### Search over pressure for a set isotopically pure lattice thermal conductivity at 300 K in CsK2Sb (Heusler)

For CsK2Sb (Heusler), the pressure is varied until the isotopically pure lattice thermal conductivity at 300 K comes within 0.05 W/(m K) of 1.29 W/(m K). All runs use PBEsol in VASP. No setting other than 1.5, 3, 4.5 and 6 GPa is open for a run.

Starting at 3 GPa gives a value of 0.98 W/(m K). This falls short of the target. To learn which way the value moves, the next run is at 4.5 GPa. The result is 1.32 W/(m K).

This lies close enough to the target of 1.29 W/(m K). The search stops after two runs. By interpolation, exactly 1.29 W/(m K) corresponds to about 4.37 GPa.